# Search for the thickness of a film with (001) faces at which MgGeO3 (C2/m) reaches a given surface energy

Task: find the thickness of a film with (001) faces at which the surface energy of MgGeO3 (C2/m) reaches 1.114 J/m², within 0.010 J/m². Each run calculates the surface energy with PBE in CP2K. Calculations can be run at 5.7, 11.5, 17.2 and 22.9 Å and at no other settings.

Starting at 11.5 Å, the result is 1.374 J/m².

To find the direction from a result that is too high, a second run is made at 5.7 Å, giving 1.116 J/m².

This meets the target 1.114 J/m² within the tolerance. The search ends here, after two runs.